Here I determine the biaxial strain in the (0001) plane at which TaNb3Co8 (R3m) reaches a volume per atom of 12.635 Å³, within 0.030 Å³, by calculation with CHGNet 0.3.0 in the chgnet package. The settings available to me are -3, -1.5, 0, +1.5 and +3 %, and nothing in between.

Starting at 0 %, I get 12.776 Å³.

The result is too high. I know that stretching a crystal usually gives it more volume, so the next setting is -3 %. It gives 12.477 Å³.

I draw a straight line through the last two results. It meets the target near -1.4 %, so I run at -1.5 %, the closest setting, and get 12.621 Å³.

This satisfies the tolerance, so no further run is needed.